Here the search runs over 10 crystals of space group P4mm, seeking a band gap of 4.943 eV within 0.100 eV. We compute one candidate at a time, with B3LYP in VASP 6.6.1. The geometries used here come from an earlier relaxation with PBE+D3(BJ). As a guide, the following table lists the mean atomic mass of each candidate, which is known beforehand.

| candidate | mean atomic mass (u) |
|---|---|
| MgHfO3 | 50 |
| MgGeO3 | 29 |
| Bi2IBrO2 | 109 |
| As2IBrO2 | 65 |
| MgSnO3 | 38 |
| MgTiO3 | 24 |
| In2IBrO2 | 78 |
| Sb2IBrO2 | 80 |
| MgZrO3 | 33 |
| TiHgBi2O6 | 76 |

Among crystals of space group P4mm, a higher mean atomic mass has mostly gone together with a smaller band gap in earlier results, and we use this to choose. We start with MgSnO3, whose band gap comes out as 3.116 eV. That is too low, so next we take a crystal with a lower mean atomic mass: MgTiO3, whose mean atomic mass is 24 u. It gives 4.928 eV. So this crystal is the answer, matching 4.943 eV closely enough.